The task is to find one of 11 crystals that contain arsenic whose minimum direct gap is 1.8 eV, within 0.1 eV. The minimum direct gap is obtained from calculations with PBE+D3 in GPAW, made for a single candidate at a time. It should be said that the structures were not relaxed in these calculations but had been relaxed beforehand with PBE.

What is known in advance is the mean atomic mass of each candidate, set out below.

| candidate | structure | mean atomic mass (u) |
|---|---|---|
| Al3Ga2As2P3 | Cm | 46 |
| Al2Ga4As3P3 | P-4m2 | 54 |
| Al4As3PO16 | I-4 | 26 |
| GaAl3As4 | Pm | 56 |
| AlGa5As6 | P3m1 | 69 |
| Mg2AsI | R3m | 63 |
| CsAsH2O4 | P2_1 | 34 |
| AlGa2As2P | P3m1 | 58 |
| Al2SbAs | R3m | 63 |
| Ga3As2P | Imm2 | 65 |
| In5AsP4 | Imm2 | 77 |

Earlier results for crystals that contain arsenic show that those with a higher mean atomic mass mostly have a smaller minimum direct gap. This guides the choice among the candidates. Taking In5AsP4 as the first candidate, we obtain a minimum direct gap of 0.2 eV. The value is below the target, and the next candidate is therefore Mg2AsI, whose mean atomic mass of 63 u is lower. Its result is 0.6 eV. Since the result falls short of the target, we turn to a lower mean atomic mass and take Al2Ga4As3P3, with 54 u, which gives 1.2 eV. A linear estimate through the last two points gives a mean atomic mass of about 45 u for the target. The remaining candidate closest to this is Al3Ga2As2P3, with 46 u, and the calculation gives 1.8 eV. This meets the target 1.8 eV within the tolerance, and the search among the crystals concludes after four runs.